This part looks for the biaxial strain in the (10-10) plane that gives CaZn2P2 (P-3m1) a strain normal to the plane of 0.773 %, within 0.100 %. All runs use PBEsol in VASP. The settings we can compute are limited to -3, -1.5, +1.5 and +3 %.

At −3 %, the first run gives 1.558 %. With the value too high at this point, the physics helps: a crystal that is stretched in a plane usually gets thinner across it. Following that, the next setting is +1.5 %, which gave −0.725 %. Drawing a straight line through the last two results puts the target at about −1.5 %. We run at −1.5 %, the closest setting available, and get 0.761 %. That falls within the tolerance, which finishes the search after three runs.